**Searching among films with (110) faces for a chosen ionisation energy**

Which of 11 films with (110) faces reaches an ionisation energy of 5.53 eV, within 0.20 eV? To answer this, I computed the ionisation energy of one candidate at a time with optB88-vdW in SIESTA 5.4.2. I took the crystal structures from earlier relaxations performed with PBE. The band gap of every candidate is known from earlier calculations and is given in the following table.

```
candidate,crystal structure,film,band gap (eV)
TiPtSi(110),half-Heusler,10.4 Å,0.16
SiO2(110),I-4,18.8 Å,3.89
MgHfN2(110),I-42d,6.9 Å,1.19
SiGeO4(110),C222_1,15.2 Å,4.02
In2AsP(110),I-42d,6.4 Å,0.66
YNbO4(110),C2/c,9.6 Å,3.39
HgTe(110),zinc blende,7.1 Å,1.01
ScAuGe(110),half-Heusler,4.4 Å,0.40
SiC(110),zinc blende,"7.7 Å, H-capped",2.24
LiGaS2(110),I-42d,8.0 Å,2.77
Ca3BN3(110),P4/mmm,5.1 Å,1.08
```

Earlier results for films with (110) faces show that those with a larger band gap mostly have a higher ionisation energy. I used this trend to guide the choice of candidates.

I started the search with ScAuGe(110), whose ionisation energy came out as 4.08 eV. With the result too low, I selected MgHfN2(110), which has a larger band gap of 1.19 eV. It yielded 3.77 eV. The calculation for MgHfN2(110) departs from the rule of thumb, moving away from the target. Other factors besides the band gap evidently play a role. I proceeded with the search. With the result too low, I selected LiGaS2(110), which has a larger band gap of 2.77 eV. It yielded 6.40 eV. A straight line through the last two results puts the target at a band gap of about 2.25 eV. Of the remaining candidates, SiC(110) comes closest, at 2.24 eV, and it gave 5.36 eV. This crystal is therefore the one I was looking for.